In this exercise I search 13 point defects in crystals that contain zinc for a maximum gap near the Fermi level of 1.13 eV, within 0.05 eV, calculating one candidate at a time with PBEsol in VASP.

For each candidate, the distance to the site's neighbours is known from earlier work, and I collect the values in the following table.

```
candidate,crystal structure,defect,mean distance to neighbours (Å)
ZnIn4CdO8,F-43m,"Sn-doped, cell of 28 atoms",2.12
MgZn2CdSe4,Pm,25% Ga,2.57
VZn2AsO7,Cm,"Br-doped, cell of 33 atoms",2.38
MgZn3O4,Pm,25% N,1.98
Zn5TeSe4,I-4m2,20% Sb,2.97
NaZnAs,P4/nmm,"6.25% Te, +2.25% biaxial strain in the (001) plane",2.85
MgZnTe2,R3m,"Li-doped, cell of 28 atoms",2.73
Zn4TeSe2S,Pmm2,"I-doped, cell of 32 atoms",2.78
Mg2ZnCdTe4,Cm,"As-doped, cell of 32 atoms",2.56
MgZnO2,Cm,"Ga-doped, −1.5% biaxial strain in the (10-10) plane, cell of 36 atoms",1.88
ZnCd2Se3,P3m1,"Al-doped, cell of 36 atoms",2.47
ZnIn2Se4,I-4,"Pb-doped, −1% biaxial strain in the (001) plane, cell of 35 atoms",2.79
Zn3HgTe4,Amm2,12.5% Sb,2.63
```

In earlier results for point defects in crystals that contain zinc, the distance to the site's neighbours and the maximum gap near the Fermi level mostly move in opposite directions: a larger distance to the site's neighbours usually means a smaller maximum gap near the Fermi level. I let this guide the search.

I begin the search with Zn3HgTe4 with 12.5% Sb and obtain 0.27 eV. Since the value is too low, I move to MgZn3O4 with 25% N, whose distance to the site's neighbours is smaller at 1.98 Å. The result is 1.00 eV. This is too low, so I take a crystal with a smaller distance to the site's neighbours next: Ga-doped MgZnO2, whose distance to the site's neighbours is 1.88 Å. It gives 1.52 eV. After three runs, I have not found the crystal I am looking for. The results so far and the rule that guided the search put its distance to the site's neighbours between 1.88 Å and 1.98 Å, but none of the candidates I have not yet tried falls in that range. The closest result was for MgZn3O4 with 25% N, at 1.00 eV.